Among 15 crystals that contain tellurium, a crystal is sought whose bulk modulus equals 36 GPa, within 3 GPa. Each candidate is calculated in turn with r2SCAN in the unnamed code. Values of the volume per atom, taken from earlier calculations, are shown for every candidate in the table.

| candidate | structure | volume per atom (Å³) |
|---|---|---|
| Hg3TeS2 | P3m1 | 29.039 |
| Ca2MgTeO6 | Fm-3m | 11.796 |
| ThInTe | P4/nmm | 29.803 |
| HgTe | zinc blende | 35.508 |
| Sr4Te3S | Pm-3m | 35.400 |
| CdCu2PbTeS3 | Cm | 24.133 |
| HgZnTe2 | R3m | 31.910 |
| Cu4GeTe5 | R-3m | 21.412 |
| ScInTe2 | R-3m | 30.839 |
| GaAg2BTe4 | I-4 | 27.454 |
| ZrTe | NiAs type | 24.123 |
| CdTe | P3_221 | 31.442 |
| PtTe2 | Pa-3 | 24.513 |
| Cu2HgSiTe4 | I-42m | 28.009 |
| Zr6TeSe5 | P-62m | 20.692 |

Among crystals that contain tellurium, a larger volume per atom has mostly gone with a lower bulk modulus in earlier results. The choice of candidate follows this.

The search starts with CdTe, whose bulk modulus is found to be 45 GPa. Too high a result leads to HgZnTe2, a candidate with a larger volume per atom (31.910 Å³). The calculation gives 44 GPa. The value is above the target. Moving to a larger volume per atom, the search turns to Sr4Te3S (35.400 Å³), which gives 38 GPa. Since its value falls within the tolerance, this crystal is the one sought.